The task is to find, among 11 crystals that contain aluminium, one with a band gap of 3.800 eV ± 0.200 eV. The candidates are calculated one after another with PBE in CP2K. Structural relaxation preceded the calculations and was done with r2SCAN.

The following table gives the known mean atomic mass of every candidate.

```json
[
  {"candidate": "BaMg3Nb2Al2O12", "structure": "I4mm", "mean atomic mass (u)": 32},
  {"candidate": "AlIn5SbAs3P2", "structure": "Cm", "mean atomic mass (u)": 84},
  {"candidate": "Al3InO6", "structure": "R3", "mean atomic mass (u)": 29},
  {"candidate": "SrAl2B2O7", "structure": "R32", "mean atomic mass (u)": 23},
  {"candidate": "MgTiAl2O6", "structure": "P4/mmm", "mean atomic mass (u)": 22},
  {"candidate": "LaNbAlPbO6", "structure": "F-43m", "mean atomic mass (u)": 56},
  {"candidate": "Al4SbP3", "structure": "R3m", "mean atomic mass (u)": 40},
  {"candidate": "SrHfAl2O6", "structure": "P4/mmm", "mean atomic mass (u)": 42},
  {"candidate": "Al2SiO5", "structure": "Cmcm", "mean atomic mass (u)": 20},
  {"candidate": "AlRhRuMo", "structure": "P4mm", "mean atomic mass (u)": 82},
  {"candidate": "Al6As5P", "structure": "Pm", "mean atomic mass (u)": 47}
]
```

For crystals that contain aluminium, earlier results suggest that a higher mean atomic mass usually comes with a smaller band gap, so the choice follows that trend. The search begins with BaMg3Nb2Al2O12, and the result is 0.913 eV. The result is below the target. The next candidate should have a lower mean atomic mass, and Al2SiO5 (mean atomic mass 20 u) gives 5.792 eV. Joining the last two results by a straight line gives a mean atomic mass of about 25 u for the target. Among those left, SrAl2B2O7 is closest, at 23 u, and it gives 4.751 eV. The value is too high. Moving to a higher mean atomic mass, we calculate Al3InO6, whose mean atomic mass is 29 u, and obtain 3.735 eV. This matches the target of 3.800 eV within the tolerance. The crystal sought has been found.